### Screening crystals of space group P-6m2 that contain tin for a set volume per atom

Using r2SCAN in the unnamed plane-wave code, we calculate the volume per atom of 12 crystals of space group P-6m2 that contain tin, one at a time, until we find one at 18.058 Å³ within 0.300 Å³.

We already know the mean atomic mass of all candidates, as the following table shows.

```
candidate	mean atomic mass (u)
V3Fe3Sn2	69.7
Ti12In2TlSn	70.4
Fe3Mo3Sn2	86.6
InAg6Sn	110.1
InAu6Sn	176.9
AgAu2Sn	155.1
CuAuSn2	124.5
Ti4InSnC2	56.1
AlGaIn2Sn8P4	87.5
InCu6Sn	76.9
AuPd2Sn	132.1
Ti12Zn2TlSn	64.3
```

We can use what earlier results tell us about crystals of space group P-6m2 that contain tin. In these, the ones with a higher mean atomic mass mostly also have a larger volume per atom, and this steers the search. The first candidate is V3Fe3Sn2, and its volume per atom comes out at 14.728 Å³. We are too low, which points to a crystal with a higher mean atomic mass. With 110.1 u, InAg6Sn fits, and it gives 18.598 Å³. We are too high, which points to a crystal with a lower mean atomic mass. With 87.5 u, AlGaIn2Sn8P4 fits, and it gives 24.132 Å³. Here the rule of thumb did not hold, since AlGaIn2Sn8P4 moved the result away from the target. The mean atomic mass is only part of the picture, and the search continues. We are too high, which points to a crystal with a lower mean atomic mass. With 70.4 u, Ti12In2TlSn fits, and it gives 17.960 Å³. This is the crystal that meets the target, found after four runs.